I search 9 crystals of two elements for a minimum direct gap of 4.4 eV, within 0.2 eV, calculating each candidate in turn with PBE+D4 in VASP. The geometries come from a prior relaxation carried out with PBE.

The candidates and their known mean atomic mass are as follows.

```
candidate	structure	mean atomic mass (u)
AgI	zinc blende	117
Si3N4	P6_3/m	20
Ga2O3	C2/m	37
BaSe	rock salt	108
KCl	CsCl type	37
BP	zinc blende	21
In2Se3	Imm2	93
AlP	wurtzite	29
InP	zinc blende	73
```

In earlier results for crystals of two elements, the minimum direct gap mostly went down when the mean atomic mass went up. This guides the search.

The search begins with Ga2O3. Its minimum direct gap is 2.0 eV. Too low, so I move to a lower mean atomic mass and pick Si3N4 (20 u). The result is 4.4 eV. This crystal meets the target, and I end the search.